### Search over pressure for the minimum direct gap of Mg2SiO4 (spinel)

Looking for the pressure that gives Mg2SiO4 (spinel) a minimum direct gap of 4.98 eV (within 0.02 eV). Using revTPSS in VASP 6.6.1. Settings are limited to 0, 2.5, 5 and 7.5 GPa. Other values cannot be run.

At 2.5 GPa the value is 5.13 eV. Too high. Probe at 0 GPa to find the direction. It gives 4.99 eV. Close enough to 4.98 eV. Search done after two runs.